The question here is at which strain along [0001] under uniaxial stress the band gap of MgPb2TeSe2 (P-3m1) reaches 0.356 eV, within 0.007 eV. Calculations with PBE in GPAW answer it. Since the calculations can only be done at 0, +0.8, +1.6 and +2.4 %, the question really comes down to which of these settings gets closest.

At 0 %, the starting point, the result is 0.486 eV. Starting at an extreme setting has a useful consequence here: the value was too high, so every remaining candidate lies on the same side. The next run used +1.6 % and returned 0.399 eV. A linear estimate from the last two runs suggests +2.39 %. I ran the nearest available setting, +2.4 %, and got 0.354 eV. That is close enough to 0.356 eV, so no further runs were needed.